Looking through films with (100) faces for a given minimum direct gap

We look among 10 films with (100) faces for one with a minimum direct gap of 1.757 eV, within 0.090 eV. The minimum direct gap is calculated with PBEsol in Quantum ESPRESSO 7.5, one candidate after another.

For each candidate, the mean nearest-neighbour distance is already known from earlier calculations, and we list it below.

```
candidate	crystal structure	film	mean nearest-neighbour distance (Å)
Sc2GeTe2Se2(100)	Imm2	5.6 Å	2.607
NaLaCd4P4(100)	P2/m	14.0 Å	2.631
Ga2O3(100)	C2/m	17.9 Å	1.869
Ga2In3SbAs4(100)	Imm2	8.5 Å	2.542
KLaTiO4(100)	P4/nmm	7.6 Å	2.086
CsTlP2S6(100)	Imm2	7.1 Å	2.279
Ga2PN(100)	Pmn2_1	3.5 Å	1.949
Mg4ZnO5(100)	C2/m	17.2 Å	2.026
In5Sb3P2(100)	Imm2	6.6 Å	2.626
Pb4TeSe3(100)	C2/m	21.4 Å	2.946
```

For films with (100) faces, earlier results indicate that the minimum direct gap is mostly smaller where the mean nearest-neighbour distance is larger. The choice of candidates follows this trend.

The search opens with Pb4TeSe3(100), which gives 0.535 eV. We are below the target, so a crystal with a smaller mean nearest-neighbour distance comes next. For Ga2In3SbAs4(100), with 2.542 Å, the value is 0.725 eV. Since the value is too low, we choose KLaTiO4(100), which has a smaller mean nearest-neighbour distance of 2.086 Å. The calculation yields 3.011 eV. If the value changed linearly with the mean nearest-neighbour distance, the target would lie at about 2.336 Å. Of the candidates still open, CsTlP2S6(100) (2.279 Å) is the closest, and it gives 1.772 eV. Since the result falls within the tolerance, the search ends with this crystal.